## The formation energy of crystals that contain scandium and a search for a chosen value

The task is to pick, from 15 crystals that contain scandium, one with a formation energy of −0.718 eV/atom, allowing 0.100 eV/atom either way. The formation energy of each candidate is calculated with r2SCAN in the unnamed plane-wave code, one at a time.

Before starting, it helps to look at the mean nearest-neighbour distance of the candidates, which earlier calculations have already provided.

| candidate | structure | mean nearest-neighbour distance (Å) |
|---|---|---|
| ScZrAgHg5 | Amm2 | 2.979 |
| KScNb2O6 | P4/mmm | 2.133 |
| Li2ScAlO4 | P-3m1 | 1.825 |
| Y7ScO12 | Pm | 2.232 |
| LaScO3 | I4/mcm | 2.150 |
| Y2ScAl2In3N8 | Cmm2 | 2.208 |
| ScBiO4 | I-4 | 1.967 |
| ScAuO2 | R-3m | 2.063 |
| Sc2Ge | P6_3/mmc | 2.827 |
| LiScO2 | R-3m | 1.854 |
| LiY6Sc | P-6m2 | 3.452 |
| ScVO4 | I4_1/a | 1.804 |
| Li2ScInO4 | I-4m2 | 2.128 |
| Sc2AlSi2 | Immm | 2.576 |
| Sc3GaInN5 | R3m | 2.225 |

Our choice was guided by earlier results for crystals that contain scandium, which show that those with a larger mean nearest-neighbour distance mostly also have a higher formation energy.

The first candidate is KScNb2O6, and its formation energy comes out as −2.691 eV/atom. The result is below the target. Following the rule of thumb, we turn to a larger mean nearest-neighbour distance and try ScZrAgHg5 (2.979 Å), which gives −0.190 eV/atom. A straight line through the last two results puts the target at a mean nearest-neighbour distance of about 2.800 Å. Of the candidates left, Sc2Ge comes nearest, with 2.827 Å, and it gives −0.669 eV/atom. This crystal fulfils the target of −0.718 eV/atom. It is the one we were looking for, found after three runs.